Tuning the band gap of MoS2 (R3m) by number of layers

The aim is to find the number of layers that gives MoS2 (R3m) a band gap of 1.948 eV, to within 0.010 eV. Runs with non-SCC DFTB+LJ in DFTB+ 25.1 settle the question. Before these calculations, all structures had been relaxed with PBE+D3(BJ). Runs are available only at the following settings: 1, 2, 3 and 5 layers.

The search starts at 5 layers, which gives 1.838 eV. Since the first value, taken at one end of the available settings, was too low, the remaining candidates all lie on a single side. Next comes 2 layers, and it gives 1.954 eV. The result lies within the tolerance, and the search is finished.